I search 10 films that contain antimony for a minimum direct gap of 1.3 eV ± 0.1 eV, calculating one candidate after another with r2SCAN in the unnamed plane-wave code. I start from the mean nearest-neighbour distances of the candidates, which earlier calculations provide:

| candidate | crystal structure | film | mean nearest-neighbour distance (Å) |
|---|---|---|---|
| PaSb2(100) | P4/nmm | 8.6 Å | 3.04 |
| Sr2Ca2BiSbO(100) | I4mm | 9.5 Å | 2.73 |
| YPtSb(110) | half-Heusler | 4.6 Å | 2.68 |
| LaSbO4(010) | Pbcn | 6.5 Å | 2.01 |
| AlGa2In2Sb5(11-20) | R3m | 9.0 Å | 2.70 |
| GaSb(110) | – | 9 Å, Sb at the surface | 2.63 |
| GaIn4Sb5(100) | I-4m2 | 9.3 Å | 2.78 |
| Ga5Sb3As2(100) | Imm2 | 4.2 Å | 2.49 |
| CaSb2O6(11-20) | P-31m | 5.3 Å | 1.95 |
| Al2Ga3SbP4(11-20) | R3m | 3.9 Å | 2.32 |

Within films that contain antimony, earlier results link a larger mean nearest-neighbour distance to a smaller minimum direct gap in most cases. I let this steer the search. The search begins with CaSb2O6(11-20), with a minimum direct gap of 2.9 eV. Too high. I pick Ga5Sb3As2(100), with a larger mean nearest-neighbour distance of 2.49 Å, and get 1.6 eV. From a straight line through the two latest results, the target lies near a mean nearest-neighbour distance of 2.61 Å. GaSb(110), with 2.63 Å, is closest and gives 1.3 eV. This is the crystal I was looking for, so the search ends here.